# Biaxial strain in the (001) plane as a control parameter for the maximum zone-centre phonon frequency without LO shift of Li2Mg (cubic Laves)

For Li2Mg (cubic Laves), the biaxial strain in the (001) plane required to bring the maximum zone-centre phonon frequency without LO shift to 486 cm⁻¹, within 1 cm⁻¹, was established by a series of PBEsol calculations with VASP. Only the settings -1, 0, +1 and +2 % could be sampled in the calculations.

A value of 497 cm⁻¹ resulted from the initial run at 0 %. The first result is above the target, so a second point at -1 % was calculated to find the direction of change. A value of 504 cm⁻¹ was obtained. From a straight line through the two most recent points, the target is expected at about +1.6 %. The run at +2 %, the nearest available setting, yielded 486 cm⁻¹. This result agrees with the target within the tolerance, so that no further runs were required.